Here the target is a mean nearest-neighbour distance of 2.6002 Å for NbInP2I2 (P2/m), within 0.0010 Å, and the quantity we vary is the pressure. Calculations are done with PBE+D3(BJ) in VASP. Keep in mind that calculations are available only at 0, 1.5, 3 and 4.5 GPa, so the answer has to be one of these settings.

The first run, at 3 GPa, gives 2.5908 Å.

So far the result is too low. Recall that pressure usually brings the atoms closer together. Following that, we try 1.5 GPa next and obtain 2.5997 Å.

The target is met within the tolerance, and the search is complete.